A search of crystals of space group C2 for a prescribed band gap

This entry searches 11 crystals of space group C2 for a band gap of 1.2 eV, allowing a deviation of 0.1 eV. Each candidate is calculated separately with PBE in GPAW. As a guide, the table below gives the mean atomic mass, which is known for every candidate:

| candidate | mean atomic mass (u) |
|---|---|
| ZrSiO4 | 31 |
| Si11Sn | 36 |
| Ti3Pb3S2O2 | 86 |
| Ti4Si7Ge | 38 |
| Mg3ZnGe4O12 | 31 |
| Ta3Si4Ge2 | 89 |
| In4SeS5 | 70 |
| YInGe2O7 | 42 |
| Al2Cu2SbPCl2 | 51 |
| ZrTaSi2Ge2 | 79 |
| ZnCdHg4Te6 | 145 |

For crystals of space group C2, previous results indicate that the band gap is mostly smaller where the mean atomic mass is higher. The choice of the next candidate is based on this trend.

The first calculation concerns ZrTaSi2Ge2, and the result is 0.0 eV. Being too low, this result points to a crystal with a lower mean atomic mass. The choice falls on Al2Cu2SbPCl2 (51 u), which yields 1.2 eV. This value agrees with the target of 1.2 eV within the tolerance, so this crystal is the one sought.